### Selecting among crystals of space group I4/mmm that contain oxygen by electronic permittivity

This section looks for one among 10 crystals of space group I4/mmm that contain oxygen with an electronic permittivity of 6.03, within 0.07. Candidates are calculated one at a time with r2SCAN in the unnamed code.

Below, the band gap of each candidate is given. All values stem from earlier calculations.

```
candidate	band gap (eV)
Ta2O5	2.1
Sr2SiO4	4.7
Ba2SiO4	3.4
BaO2	2.7
Sr2TiO4	2.4
Ba2PbO4	1.8
Ba2ZrO4	3.6
Ca2SiO4	4.9
SiPb2O4	1.7
Zr2N2O	2.0
```

Earlier work on crystals of space group I4/mmm that contain oxygen gives a rule. A larger band gap mostly means a lower electronic permittivity. The search follows this rule.

The search starts with BaO2. It gives 3.36.

This falls short of the target. The next crystal, SiPb2O4, has a smaller band gap of 1.7 eV. Its result is 5.99.

This crystal is the one sought. The search took two runs.